Looking through crystals with the half-Heusler structure for the target minimum optical phonon frequency

We search 14 crystals with the half-Heusler structure for one with a minimum optical phonon frequency of 132.7 cm⁻¹, give or take 5.0 cm⁻¹, running r2SCAN in the unnamed code for one candidate at a time. For each candidate, the mean nearest-neighbour distance is already known from earlier calculations. The table collects these values.

| candidate | mean nearest-neighbour distance (Å) |
|---|---|
| HfPtSn | 2.747 |
| TiPtSn | 2.680 |
| YPtSb | 2.851 |
| MnNiSb | 2.550 |
| CuAgSn | 2.652 |
| PdWSi | 2.538 |
| VFeP | 2.296 |
| LuPtSb | 2.812 |
| ZrPtSn | 2.762 |
| NbNiSi | 2.443 |
| YPdSn | 2.864 |
| ThPdSn | 2.935 |
| FeNiSb | 2.530 |
| TiPtGe | 2.575 |

The choice follows a trend from earlier results: in crystals with the half-Heusler structure, the mean nearest-neighbour distance and minimum optical phonon frequency mostly move in opposite directions, so a larger mean nearest-neighbour distance points to a lower minimum optical phonon frequency.

The calculation for ZrPtSn, our first pick, gives 165.3 cm⁻¹. Since the value is too high, we try YPdSn, which has a larger mean nearest-neighbour distance (2.864 Å). Result: 121.0 cm⁻¹. Linear estimate: a mean nearest-neighbour distance of about 2.837 Å. Nearest remaining candidate: YPtSb (2.851 Å). Result: 124.8 cm⁻¹. Below target, so a smaller mean nearest-neighbour distance is next: LuPtSb (2.812 Å) gives 134.6 cm⁻¹. That matches 132.7 cm⁻¹, and the search ends with this crystal after four runs.